**Searching crystals that contain tellurium for a given band gap**

The task is to pick from 10 crystals that contain tellurium the one whose band gap comes within 0.060 eV of 0.864 eV. Calculations with PW91 in FLEUR are run for one candidate at a time. Before these calculations, the structures were relaxed with PBEsol, a different method.

For each candidate we already know the mean atomic mass, as shown in the following table.

```
candidate     structure  mean atomic mass (u)
Cd2Hg2Te3S           Pm                130.11
ZnCdTe2           P-4m2                108.25
SnTe          rock salt                123.16
Pb3Te2S          I4/mmm                151.48
CaTe          NiAs type                 83.84
Ba3TeO2          I4/mmm                 95.26
GeSnTe2          P4/mmm                111.63
Na2Zn3Te4         P-43m                 83.61
ZnTe        zinc blende                 96.49
HgTe        zinc blende                164.09
```

For crystals that contain tellurium, earlier results indicate that mean atomic mass and band gap mostly run against each other. A higher mean atomic mass tends to mean a smaller value of band gap, and we let this steer the search.

We start with CaTe, for which the calculation gives 1.551 eV.

The value lies above the target, so the next candidate should have a higher mean atomic mass. We take GeSnTe2, with 111.63 u, and obtain 0.000 eV.

If the last two results are joined by a straight line, the target falls at a mean atomic mass of about 96.15 u. The remaining candidate closest to this is ZnTe, with 96.49 u, and we find 1.287 eV.

This is too high, so we turn to a crystal with a higher mean atomic mass: ZnCdTe2, whose mean atomic mass is 108.25 u. It gives 0.866 eV.

The result meets the condition, so this is the crystal sought, found after four runs.